# Selection of a crystal by minimum direct gap from films with (0001) faces

The target was a minimum direct gap of 0.43 eV, within 0.10 eV, among 12 films with (0001) faces. Each candidate was calculated separately with PBE in VASP 6.6.1. Earlier calculations had already given the mean nearest-neighbour distance of every candidate. These values were as follows.

<table>
<tr><th>candidate</th><th>crystal structure</th><th>film</th><th>mean nearest-neighbour distance (Å)</th></tr>
<tr><td>Al5Ga2N7(0001)</td><td>–</td><td>15 Å, Ga at the surface</td><td>1.914</td></tr>
<tr><td>GaP(0001)</td><td>R-3m</td><td>6.4 Å</td><td>2.277</td></tr>
<tr><td>Na3Sb(0001)</td><td>P6_3/mmc</td><td>4.8 Å</td><td>3.067</td></tr>
<tr><td>K3P(0001)</td><td>P6_3/mmc</td><td>5.1 Å</td><td>3.424</td></tr>
<tr><td>SiO2(0001)</td><td>P3_121</td><td>11.0 Å</td><td>1.603</td></tr>
<tr><td>ScAl2GaO6(0001)</td><td>–</td><td>9 Å, Sc at the surface</td><td>1.893</td></tr>
<tr><td>AlN(0001)</td><td>P6_3/mmc</td><td>10.4 Å</td><td>1.913</td></tr>
<tr><td>Al2O3(0001)</td><td>R-3c</td><td>6.6 Å</td><td>1.793</td></tr>
<tr><td>Y2O3(0001)</td><td>R-3c</td><td>10.1 Å</td><td>2.174</td></tr>
<tr><td>ZnSnO3(0001)</td><td>R-3</td><td>9.5 Å</td><td>2.002</td></tr>
<tr><td>AlGaO3(0001)</td><td>–</td><td>9 Å, Ga at the surface</td><td>1.873</td></tr>
<tr><td>MgSnO3(0001)</td><td>R-3</td><td>4.8 Å</td><td>1.952</td></tr>
</table>

Since earlier results for films with (0001) faces had mostly paired a larger mean nearest-neighbour distance with a smaller minimum direct gap, this relation was used to pick the next candidate.

First, ZnSnO3(0001) was calculated, giving 1.92 eV. A result that high called for a larger mean nearest-neighbour distance. The next candidate, GaP(0001), with a mean nearest-neighbour distance of 2.277 Å, gave 2.12 eV. The result for GaP(0001) moved away from the target, against the rule of thumb, so the mean nearest-neighbour distance was not all that counted. The search went on. Since the value was above the target, the search moved to a larger mean nearest-neighbour distance with Na3Sb(0001), at 3.067 Å, which gave 0.56 eV. The result exceeded the target, and K3P(0001), whose mean nearest-neighbour distance was 3.424 Å, was chosen for its larger mean nearest-neighbour distance. It gave 0.36 eV. This crystal met the tolerance, and the search stopped after four runs.